The aim is to find the pressure at which Zr2HfTiO8 (P-4m2) has a mean nearest-neighbour distance of 2.0163 Å, to within 0.0005 Å. Calculations were performed with PBEsol using GPAW 26.7.0. Calculations are available only at the following settings: 0, 4, 8 and 16 GPa.

The run at 0 GPa, the first of the series, gives 2.0259 Å. As pressure usually brings the atoms closer together, and the value obtained so far was too high, the search continued with 4 GPa. The result was 2.0235 Å.

A straight line through the last two runs reaches the target at about 16.0 GPa. The nearest available setting is 16 GPa, which gives 2.0162 Å. This is within the tolerance, and the search ends here.